The question is at which strain along [11-20] under uniaxial stress the uniaxial stress of FeBr2 (CdI2 type) reaches 0.55 GPa, within 0.10 GPa. Calculations with rev-vdW-DF2 in VASP answer it. The set of accessible settings is limited to -2, -1, +1 and +2 %.

A first run at +2 % gives 1.08 GPa.
The current value is too high. It is known that more stretching needs more tensile stress. The next setting is chosen on that basis. The run uses -1 %. It gives -0.60 GPa.
A linear estimate from the last two runs gives about +1.1 %. The closest setting available is +1 %. The run there gives 0.56 GPa.
At +1 % the value is 0.56 GPa. This is close enough to 0.55 GPa. In total, three runs were made.

Below, the runs are listed in the order in which they were carried out.

| strain (%) | uniaxial stress (GPa) |
|---|---|
| 2 | 1.08 |
| -1 | -0.60 |
| 1 | 0.56 |